Which of 11 crystals of two elements has a phonon-limited resistivity at 300 K of 39.29 μΩ cm within 1.00 μΩ cm? Candidates are calculated one after the other with PBEsol in the unnamed code. Values of Fermi velocity for each candidate, from earlier calculations, are listed below.

```
candidate	structure	mean Fermi velocity (×10⁵ m/s)
PdRu	P4/nmm	4.6
Ta2W	I4/mmm	5.4
Sc3In	Cu3Au type	1.8
RuW	Cmmm	4.7
PdPt3	Cmmm	3.3
WMo	CsCl type	6.4
W2Mo	P-3m1	7.9
TiB	Cmcm	3.7
AgAu3	Pmm2	11.0
TiAs	NiAs type	2.7
Pt3Rh	Cmmm	3.4
```

Earlier results show that phonon-limited resistivities at 300 K of crystals of two elements mostly fall as their Fermi velocities rise. The choice of candidates follows this.

The first candidate is WMo. Its phonon-limited resistivity at 300 K comes out as 5.82 μΩ cm. Too low. Moving to a lower Fermi velocity, the next run is Sc3In (Fermi velocity 1.8 ×10⁵ m/s), with a result of 73.81 μΩ cm. Fitting a straight line to the last two points, the target corresponds to a Fermi velocity near 4.1 ×10⁵ m/s. TiB, at 3.7 ×10⁵ m/s, is the nearest candidate left and yields 14.47 μΩ cm. The linear estimate is a Fermi velocity of about 2.9 ×10⁵ m/s. Among the candidates not yet calculated, TiAs is closest with 2.7 ×10⁵ m/s. It gives 38.97 μΩ cm. This is the required crystal. The search is complete after four runs.